Problem: find the biaxial strain in the (010) plane for which the calculated mean nearest-neighbour distance of Sc2AlGaSiO8 (Cm) lies within 0.0010 Å of 1.8557 Å. Method: PBEsol, in the unnamed plane-wave code. Only the following settings are available for runs: -1, 0, +1 and +2 %.

The run at 0 % comes first and gives 1.8651 Å. At this stage the value is too high. Physics helps with the next step: stretching a crystal usually moves its atoms apart. We therefore choose -1 %, which gives 1.8562 Å. That is within the tolerance, and the search is complete.